**Finding the strain along [0001] under uniaxial stress at which La2O3 (P-3m1) reaches a target band gap**

This section determines which strain along [0001] under uniaxial stress brings the band gap of La2O3 (P-3m1) to 3.684 eV within 0.007 eV, using WC in SIESTA. The geometries had been optimized with PBEsol prior to the calculations reported here. Calculations are available only at -3.6, -2.4, -1.2 and 0 %.

The search starts at 0 %, where the result is 3.784 eV.

A value that is too high at the extreme setting of the range leaves only one direction open. The search continued with -1.2 % and obtained 3.737 eV.

A straight line through the previous two results crosses the target at about -2.6 %. Taking the nearest available setting, -2.4 %, yields 3.688 eV.

This satisfies the tolerance around the target 3.684 eV, and the search concludes after three runs.